Pressure as a handle on the mean nearest-neighbour distance of Ta5W2C7 (R-3m)

I looked for the pressure that brings the mean nearest-neighbour distance of Ta5W2C7 (R-3m) to 2.195 Å, within 0.001 Å, using r2SCAN in the unnamed plane-wave code. Runs are limited to 0, 2.5, 5 and 10 GPa, and no other settings are available.

At 0 GPa, the first calculation comes out at 2.204 Å. The current value is too high, and pressure usually brings the atoms closer together. That makes 5 GPa the sensible next step. It gave 2.195 Å. That's within the tolerance, so the search is done.